# Matching a wanted substitution energy across point defects in crystals that contain indium

The task: find one of 11 point defects in crystals that contain indium whose substitution energy is 1.62 eV, within 0.10 eV. We calculate candidates one by one with SevenNet-0 in SevenNet. Here is the change in volume per atom of each candidate, as known from earlier calculations.

| candidate | crystal structure | defect | change in volume (%) |
|---|---|---|---|
| Hf3InN4 | Pm-3m | Sc-doped, cell of 64 atoms | -0.041 |
| AlIn5As2P4 | Cm | Sn-doped, cell of 36 atoms | 0.054 |
| GaInN2 | Cm | Fe-doped, cell of 36 atoms | -0.044 |
| Sc2GaIn2N5 | Cm | C-doped, cell of 30 atoms | 0.338 |
| AlInS3 | R32 | Zn-doped, cell of 30 atoms | 1.490 |
| InAuSb2 | P3m1 | Ga-doped, cell of 36 atoms | 0.172 |
| GaIn2As3 | P3m1 | Ge-doped, cell of 36 atoms | 0.316 |
| InAs | zinc blende | Al-doped, cell of 32 atoms | -1.423 |
| InGaZnO4 | R3m | Mg-doped, cell of 49 atoms | -0.103 |
| In3AsP2 | I-4m2 | Sb-doped, cell of 30 atoms | 1.625 |
| InN | zinc blende | Mg-doped, cell of 32 atoms | -0.300 |

The choice follows a trend from earlier results for point defects in crystals that contain indium: a larger change in volume per atom mostly comes with a higher substitution energy. Sn-doped AlIn5As2P4 goes first. It gives 0.35 eV. This is too low. So we pick a crystal with a larger change in volume per atom: C-doped Sc2GaIn2N5, with 0.338 %. It gives 1.62 eV. This is within the tolerance of the target, and the search stops after two runs.